We look for the biaxial strain in the (0001) plane that brings the phonon-limited electron mobility at 300 K normal to the strained plane of AlN (wurtzite) to 557 cm²/(V s), allowing a deviation of 10 cm²/(V s). Each run uses PBEsol in Quantum ESPRESSO 7.5. For the mobility, the bands were fitted to HSE06 in VASP, and the electron–phonon couplings come from a GGA in Quantum ESPRESSO. The available settings are -1, 0, +1 and +2 %, and no other values can be run.

Starting at +2 %, we obtain 421 cm²/(V s). Next comes 0 %, which gives 557 cm²/(V s). It is chosen because the first run, made at the extreme setting, gave a value that was too low, so only settings on the opposite side are left to try. This meets the target: at 0 % we obtain 557 cm²/(V s), after two runs in total.